Target: substitution energy = 2.28 eV ± 0.20 eV. Candidates: 13 mercury-doped crystals. Method: PBEsol in Quantum ESPRESSO 7.5, one candidate per run. For each candidate, the distance to the site's neighbours is available from earlier calculations. The values are these:

```
candidate,crystal structure,defect,mean distance to neighbours (Å)
CdO,rock salt,"Hg-doped, cell of 32 atoms",2.405
LiNbO3,R3c,"Hg-doped, cell of 40 atoms",2.442
LiZnN,half-Heusler,"Hg-doped, cell of 48 atoms",2.372
BPS4,I-4,"Hg-doped, cell of 30 atoms",2.463
AlGa2As2P,I-4m2,"Hg-doped, cell of 30 atoms",2.575
Ga2InN3,P3m1,"Hg-doped, cell of 24 atoms",2.208
Al2Ga3InN6,P3m1,"Hg-doped, cell of 48 atoms",2.200
GaIn2SbAs2,P3m1,"Hg-doped, cell of 24 atoms",2.647
YZn,CsCl type,"Hg-doped, cell of 32 atoms",3.113
Ti4C3,R-3m,"Hg-doped, cell of 28 atoms",2.383
Zn5Te4Se,R3m,"Hg-doped, cell of 40 atoms",2.762
NaLaO2,R-3m,"Hg-doped, cell of 28 atoms",2.757
In2S3,R-3c,"Hg-doped, cell of 30 atoms",2.684
```

For mercury-doped crystals, earlier results indicate that the substitution energy is mostly lower where the distance to the site's neighbours is larger. The search uses this as a guide.

Run 1: Hg-doped AlGa2As2P, 1.94 eV. Too low. Next: Hg-doped BPS4, with a smaller distance to the site's neighbours (2.463 Å). Result: 2.25 eV. This is the crystal sought. The search is complete after two runs.